The question is at which pressure the volume per atom of BaSrZrHfO6 (P2/m) reaches 13.829 Å³, within 0.030 Å³. Calculations with r2SCAN in VASP 6.6.1 answer it. Only the settings 0, 2, 4, 6 and 8 GPa are available for runs.

The search starts at 0 GPa. The value there is 14.300 Å³.

The value so far is too high. It is known that pressure lowers the volume per atom. The next setting is chosen on the side this points to. That setting is 2 GPa. It gives 14.131 Å³.

By a linear estimate, the target lies near 5.6 GPa. The next run uses 6 GPa, which is nearest. It gives 13.819 Å³.

This value counts as a match for the target of 13.829 Å³. The search ends here.